**Selection of crystals that contain lanthanum with a given bulk modulus**

This section looks for a bulk modulus of 70.1 GPa, to within 3.0 GPa, among 11 crystals that contain lanthanum. The bulk modulus of each candidate is computed separately with r2SCAN in the unnamed code. For each candidate, the formation energy from earlier calculations is given in the table.

```json
[
  {"candidate": "La3In", "structure": "Cu3Au type", "formation energy (eV/atom)": -0.39},
  {"candidate": "LaNbO4", "structure": "C2/c", "formation energy (eV/atom)": -3.43},
  {"candidate": "La4Bi3Sb", "structure": "Pm-3m", "formation energy (eV/atom)": -1.37},
  {"candidate": "LaRuC", "structure": "P4/nmm", "formation energy (eV/atom)": -0.11},
  {"candidate": "Ca3La3CdPb", "structure": "R-3m", "formation energy (eV/atom)": -0.27},
  {"candidate": "KLaTi2O6", "structure": "Fm-3m", "formation energy (eV/atom)": -3.30},
  {"candidate": "La4BiSb3", "structure": "Pm-3m", "formation energy (eV/atom)": -1.48},
  {"candidate": "La3AlN", "structure": "Pm-3m", "formation energy (eV/atom)": -0.89},
  {"candidate": "LaAl2", "structure": "cubic Laves", "formation energy (eV/atom)": -0.55},
  {"candidate": "La4Pt4BiSb3", "structure": "P-43m", "formation energy (eV/atom)": -1.26},
  {"candidate": "La3ScN", "structure": "Pm-3m", "formation energy (eV/atom)": -0.57}
]
```

For crystals that contain lanthanum, earlier results indicate that the bulk modulus is mostly lower where the formation energy is higher. The choice of candidates follows this.

Starting with LaRuC, the result is 64.5 GPa. The result falls short of the target. The next candidate therefore has a lower formation energy: Ca3La3CdPb (-0.27 eV/atom), which gives 30.9 GPa. The result for Ca3La3CdPb moved away from the target, against the rule of thumb, so the formation energy is not all that counts. The search continues. Being below the target, this calls for a lower formation energy. La4Pt4BiSb3, at -1.26 eV/atom, gives 89.2 GPa. A straight line through the last two results puts the target at a formation energy of about -0.94 eV/atom. Of the remaining candidates, La3AlN comes nearest (-0.89 eV/atom) and gives 69.1 GPa. This result lies within the tolerance, so this crystal is the one looked for.